This section concerns the biaxial strain in the (001) plane needed for the maximum zone-centre phonon frequency without LO shift of InP (zinc blende) to reach 298.7 cm⁻¹, within a tolerance of 0.8 cm⁻¹. I ran rev-vdW-DF2 calculations in VASP 6.6.1 at successive settings. Calculations can be carried out only at the following settings: -2, -1, 0, +1 and +2 %.

My first run used 0 % and gave a value of 288.9 cm⁻¹.

The result is too low, but one point cannot show the direction of change, so I added a run at +2 %. This gave 283.1 cm⁻¹.

This step went the wrong way, so the next run used −1 %, on the opposite side. It gave 294.1 cm⁻¹.

A straight line through the last two runs reaches the target at about −2.3 %. The nearest available setting is −2 %, which gave 299.2 cm⁻¹.

This lies within the tolerance around the target of 298.7 cm⁻¹, so I ended the search after four runs.